# Matching a wanted maximum instantaneous d-shell moment within a set of crystals that contain barium

We search 13 crystals that contain barium for a maximum instantaneous d-shell moment of 1.26 μB, within 0.04 μB, running PBEsol+DMFT in w2dynamics 1.1.5 on the bands of Quantum ESPRESSO 7.5 for one candidate at a time. These calculations start from structures that had already been relaxed with r2SCAN. The calculations assume a paramagnet at 600 K. We start from the maximum lasting d-shell moment of each candidate, known from earlier calculations:

| candidate | structure | max. lasting moment of a d shell (μB) |
|---|---|---|
| BaSrNb2O6 | Fm-3m | 0.158 |
| BaNi3O4 | Cmmm | 1.849 |
| BaFeO3 | cubic perovskite | 3.808 |
| Ba2LiRuO6 | Fm-3m | 0.433 |
| Ba2NbO4 | I4/mmm | 0.377 |
| BaRuO3 | cubic perovskite | 1.091 |
| Ba3NiO4 | I4/mmm | 1.800 |
| BaWMoO6 | P312 | 1.706 |
| BaPdSe3 | P6_3/mmc | 0.000 |
| Ba2ZrPdO6 | Fm-3m | 0.020 |
| BaNiIr2 | R3m | 0.172 |
| BaTiAl2O6 | P4/mmm | 0.000 |
| BaSr2V3O9 | P-3m1 | 0.418 |

The choice is guided by earlier results for crystals that contain barium, where a larger maximum lasting d-shell moment mostly went along with a larger maximum instantaneous d-shell moment. We start with Ba2LiRuO6. Its maximum instantaneous d-shell moment comes out as 1.74 μB. That result is too high, so a crystal with a smaller maximum lasting d-shell moment comes next: BaPdSe3, whose maximum lasting d-shell moment is 0.000 μB. It gives 0.88 μB. Following a straight line through the last two points, we look for a maximum lasting d-shell moment near 0.191 μB. That leads to BaNiIr2 (0.172 μB), with a result of 1.03 μB. The result is below the target, which points to a crystal with a larger maximum lasting d-shell moment. For BaSr2V3O9, with a maximum lasting d-shell moment of 0.418 μB, the value obtained is 1.59 μB. From the last two results, a linear estimate places the target at a maximum lasting d-shell moment of about 0.273 μB. Among the candidates left, Ba2NbO4 with 0.377 μB is nearest. It gives 1.48 μB. The search comes up empty this time. Every result so far, together with the rule we followed, points to a maximum lasting d-shell moment between 0.172 μB and 0.377 μB for the wanted crystal. Yet no untried candidate has a value in that window. Ba2NbO4 came closest, with 1.48 μB.